The runs below search for the biaxial strain in the (0001) plane that gives WN (P6_3mc) a volume per atom of 10.10 Å³, allowing 0.02 Å³ either way. They were done with r2SCAN in VASP. Within this data set, results can only be looked up at -0.8, 0, +0.8 and +1.6 %.

A first run is made at +1.6 %. It gives 10.43 Å³. At this point the value is too high. The search continues on the side given by the fact that stretching a crystal usually gives it more volume, which leads to 0 % and a result of 10.21 Å³. Drawing a straight line through the last two results puts the target near -0.80 %. The closest setting that can be used is -0.8 %, and it gives 10.11 Å³. This is within the tolerance, and the search ends after three runs.